# Finding the strain along the line at right angles to a shortest lattice vector under uniaxial stress that gives GaSe (single layer) a chosen maximum zone-centre phonon frequency without LO shift

Calculations with PBE in the unnamed plane-wave code are used to find the strain along the line at right angles to a shortest lattice vector under uniaxial stress at which GaSe (single layer) has a maximum zone-centre phonon frequency without LO shift of 295.4 cm⁻¹. A deviation of up to 0.5 cm⁻¹ is accepted. The search is limited to the settings -3, -1.5, 0, +1.5 and +3 %, since runs are possible there and nowhere else.

At 0 %, the first value is 293.5 cm⁻¹.
The result is too low, but a single run does not show the direction. The next run, at +3 %, gives 288.7 cm⁻¹.
A straight line through the last two runs reaches the target at about -1.2 %. The nearest available setting is -1.5 %, which gives 295.7 cm⁻¹.
This is within the tolerance. The search is complete.